Goal: a minimum direct gap of 2.816 eV ± 0.030 eV for Sr2SnO4 (I4/mmm), by varying the biaxial strain in the (100) plane. Calculations: PBEsol, VASP 6.6.1. The search is restricted to the settings -2.4, -1.2, 0, +1.2 and +2.4 %.

At -2.4 %: 3.505 eV. Since the first run, at an end setting, already gave a value that is too high, only one side is left. Next: 0 %, giving 3.187 eV. Drawing a straight line through the last two results gives roughly +2.8 %. The closest setting, +2.4 %, yields 2.835 eV. The target of 2.816 eV is met within the tolerance, and the search stops here.